Among 11 crystals of space group P3m1, a crystal is sought whose effective hole mass is 0.283 mₑ, within 0.010 mₑ. Each candidate is calculated in turn with LDA (VWN), using FLEUR. Before these calculations, the structures were relaxed with PBEsol, which is not the method used here.

The table below lists the band gap for each candidate, taken from earlier calculations.

```
candidate  band gap (eV)
Al3As2P             1.29
YScN2               1.17
YAl2InN4            1.35
Al3SbAs2            0.55
ScAl2N3             2.85
MgCd2S3             1.37
Zn5HgS6             0.83
Mg3Se2S             2.45
MgZnSe2             1.45
Al2InP3             1.17
ZnCd2S3             1.01
```

The choice is guided by earlier results for crystals of space group P3m1: in these, a larger band gap mostly accompanies a larger effective hole mass.

The first candidate is MgZnSe2, whose effective hole mass comes out as 0.317 mₑ. As the value is above the target, YAl2InN4 is tried next, having a smaller band gap (1.35 eV). It yields 0.479 mₑ. With YAl2InN4, the value moved the wrong way, despite the guide. The band gap does not account for everything, and further candidates are calculated. As the value is above the target, YScN2 is tried next, having a smaller band gap (1.17 eV). It yields 0.436 mₑ. The result exceeds the target, so the search turns to a smaller band gap. With ZnCd2S3, whose band gap is 1.01 eV, the value is 0.291 mₑ. This lies within the tolerance of the target, and the crystal is the one looked for. The search ends after four runs.